# Search over pressure for the target lattice parameter a of GeC (P3m1)

The goal is the pressure that brings the lattice parameter a of GeC (P3m1) to 3.134 Å, with a tolerance of 0.005 Å. The runs use r2SCAN in VASP. Our setup supports runs at 0, 5, 10 and 20 GPa only.

Starting at 0 GPa, the calculation gives 3.228 Å.

Because pressure usually shortens the lattice parameters, a result that is too high points to 10 GPa as the next setting. That run gives 3.177 Å.

A straight line through the last two runs reaches the target at about 18.4 GPa. The nearest available setting is 20 GPa, which gives 3.135 Å.

This lies within the tolerance of the target, so the search ends here.